This search goes through 9 crystals of space group I4/mmm looking for a maximum atomic spin moment of 1.811 μB, within 0.070 μB. We run AM05 in VASP 6.6.1 on one candidate at a time. For the geometry, we relied on structures relaxed earlier with PBEsol. The table below collects the density of states near the Fermi level of each candidate, taken from earlier calculations.

| candidate | DOS within 0.2 eV of the Fermi level (states/eV per atom) |
|---|---|
| K2CoF4 | 0.70 |
| ThMn2Si2 | 0.68 |
| BaMn2As2 | 0.73 |
| ZrFe2Ge2 | 1.06 |
| Co3Cu | 1.33 |
| ZrGa2Fe2 | 0.63 |
| BaCo2As2 | 0.95 |
| KFe2As2 | 0.86 |
| ZrFe2Sn2 | 0.86 |

For crystals of space group I4/mmm, past results suggest that a smaller maximum atomic spin moment usually comes with a higher density of states near the Fermi level. We pick candidates with that in mind. We began with ZrFe2Ge2, whose maximum atomic spin moment comes out at 0.976 μB. That is too low, so we moved to a crystal with a lower density of states near the Fermi level: KFe2As2, at 0.86 states/eV per atom. It gives 0.782 μB. With KFe2As2, the value went the wrong way. So the density of states near the Fermi level is only part of the picture, and we continue. To bring the value up to the target, we chose a crystal with a lower density of states near the Fermi level, namely ZrGa2Fe2 at 0.63 states/eV per atom. The result is 2.109 μB. A linear estimate from the last two results points to a density of states near the Fermi level near 0.68 states/eV per atom. The nearest remaining candidate is ThMn2Si2 (0.68 states/eV per atom), which gives 1.757 μB. This crystal meets the target of 1.811 μB, which completes the search.